Among 9 crystals of space group Pm that contain selenium, we look for one whose maximum zone-centre phonon frequency without LO shift equals 190 cm⁻¹, within 5 cm⁻¹, calculating one candidate after another with rVV10 in the unnamed code. The table below collects the volume per atom of the candidates from earlier calculations.

| candidate | volume per atom (Å³) |
|---|---|
| Ge7SnSe7S | 25.198 |
| Ge4Se3S | 24.401 |
| Ge3SnTeSe3 | 27.266 |
| ReMoSeS3 | 18.980 |
| SnPb3Te2Se2 | 33.214 |
| HfTiSe6 | 23.115 |
| Sn4TeSeS2 | 29.092 |
| As3PSe6 | 24.488 |
| Pb4Te2SeS | 33.272 |

Earlier results for crystals of space group Pm that contain selenium show that those with a larger volume per atom mostly have a lower maximum zone-centre phonon frequency without LO shift. This guides the choice of the next candidate. A calculation on Ge4Se3S opens the search and returns 270 cm⁻¹. The result lies above the target. We move to a larger volume per atom and take Sn4TeSeS2 (29.092 Å³), which yields 243 cm⁻¹. To bring the result down toward the target, we choose a larger volume per atom: SnPb3Te2Se2 with 33.214 Å³, giving 125 cm⁻¹. This concludes the search with no crystal found. The data collected so far, together with the rule that steers the search, require volume per atom between 29.092 Å³ and 33.214 Å³ for a crystal at 190 cm⁻¹. None of the remaining candidates meets this condition. The closest case is that of Sn4TeSeS2, at 243 cm⁻¹, and the search stops after three runs.